The question here is which of 16 crystals of space group R3m that contain phosphorus has a minimum direct gap of 2.22 eV, within 0.07 eV. We calculate the minimum direct gap for one candidate at a time, using SCAN in VASP 6.6.1. Structural relaxation was done beforehand with r2SCAN. We start from the known mean atomic mass of each candidate, listed here.

| candidate | mean atomic mass (u) |
|---|---|
| K4CdAsP | 53.53 |
| AlIn4As2P3 | 72.90 |
| AlGa4As2P3 | 54.86 |
| AlGaIn2P4 | 56.28 |
| AlB4As2P3 | 31.30 |
| GaInAsP | 72.61 |
| GaBAsP | 46.61 |
| AlGa3TlP5 | 59.54 |
| GaSbAsP | 74.34 |
| Al4GaAsP4 | 37.65 |
| GaIn4AsP4 | 72.78 |
| K4ZnAsP | 46.81 |
| Al2GaIn2P5 | 50.82 |
| Ga3In2As4P | 76.95 |
| In2AsP | 83.88 |
| AlGaAsP | 50.65 |

In crystals of space group R3m that contain phosphorus, as earlier results show, the minimum direct gap mostly decreases as the mean atomic mass becomes higher. This served as our guide in the search.

For In2AsP, the first candidate, the calculated minimum direct gap is 0.32 eV. The result is below the target. We therefore pick Al4GaAsP4, whose mean atomic mass is lower at 37.65 u, and obtain 2.18 eV. Since this crystal meets the target, we stop here.